Finding a suitable volume per atom among crystals of space group Pmmm

The question was which of 15 crystals of space group Pmmm would reach a volume per atom of 10.546 Å³, to within 0.200 Å³. To answer it, the volume per atom was calculated for one candidate after another with PBEsol, using VASP.

For all candidates, the mean atomic mass was already available, as shown in the table.

```
candidate   mean atomic mass (u)
Al5Cu                         33
Mn2Zn4FePt                    78
Li7InO4                       19
FeCoPdPt                     104
Hf2NbWGe8                    101
Co3Cu                         60
TiNb2MoO8                     38
NbCoRuMo                      87
BaSrZrNbO6                    51
TiNbMo2N4                     49
FeCoPt2                      126
Hf2GeSnO8                     56
Co3Ni7PdPt                    74
ZrSiO4                        31
TiTaW2                       149
```

Earlier results for crystals of space group Pmmm showed that those with a higher mean atomic mass mostly had a larger volume per atom, and this was used to guide the choice of candidates. I started with Hf2GeSnO8, which gave 11.604 Å³. To bring the value down, a candidate with a lower mean atomic mass was needed. The choice was TiNb2MoO8, at 38 u, and its result was 11.186 Å³. Because the result was too high, the search turned to a lower mean atomic mass. ZrSiO4, with a mean atomic mass of 31 u, gave 10.542 Å³. This matched the target of 10.546 Å³, and the search was stopped.